Problem: at which share of Ge replaced by Si does the transverse speed of sound of NbCoGe (half-Heusler) reach 4.09 km/s, within 0.03 km/s? I answer this with HSE06 calculations in VASP. Runs are only possible at 0, 25, 50, 75 and 100 %.

I start at 100 %, which gives 4.23 km/s. Starting from the extreme setting gave a value that is too high, so I move inward to 75 %. The result is 4.09 km/s. At 75 % I obtain 4.09 km/s, which is close enough to 4.09 km/s. The search took two runs.